Candidates are taken from 10 crystals of space group Immm and calculated one by one with the unnamed code at the PBEsol level, until one has a maximum zone-centre phonon frequency without LO shift within 20 cm⁻¹ of 154 cm⁻¹.

Table: volume per atom per candidate, from earlier calculations.

| candidate | volume per atom (Å³) |
|---|---|
| Sr3Zn4Sb4 | 25.451 |
| Y3In2N5 | 13.691 |
| Y2Se3 | 28.252 |
| WB4 | 8.452 |
| Hf2GeO6 | 10.204 |
| KIn2Cl3 | 30.764 |
| HfNbSi2 | 16.237 |
| KAg2Cl3 | 23.007 |
| Ti3CN2 | 9.481 |
| Hf3PbO8 | 12.887 |

In earlier results for crystals of space group Immm, volume per atom and maximum zone-centre phonon frequency without LO shift mostly move in opposite directions: a larger volume per atom means a lower maximum zone-centre phonon frequency without LO shift. This informs which candidate is tried.

For Ti3CN2, the first candidate, the calculation gives 662 cm⁻¹. The value is too high. Sr3Zn4Sb4, whose volume per atom is larger at 25.451 Å³, is calculated next and gives 152 cm⁻¹. The crystal sought has been found, after two runs.